### Which biaxial strain in the (100) plane gives Al2GaP3 (I-4m2) the wanted in-plane stress

The aim is the biaxial strain in the (100) plane at which the in-plane stress of Al2GaP3 (I-4m2) comes to 3.6 GPa, within 0.4 GPa. The runs use PBEsol in VASP. Calculations are available only at -2, -1, +1 and +2 %.

A first calculation at -2 % returns -3.6 GPa. The current value is too low, and more stretching needs more tensile stress. This points to -1 % as the next setting. It gives -1.8 GPa. By a linear estimate the target lies at about +2.0 %. The run at +2 %, the nearest setting, gives 3.4 GPa. That result meets the target of 3.6 GPa within the tolerance. The search stops after three runs.

For reference, the full set of runs follows in chronological order.

| strain (%) | in-plane stress (GPa) |
|---|---|
| -2 | -3.6 |
| -1 | -1.8 |
| 2 | 3.4 |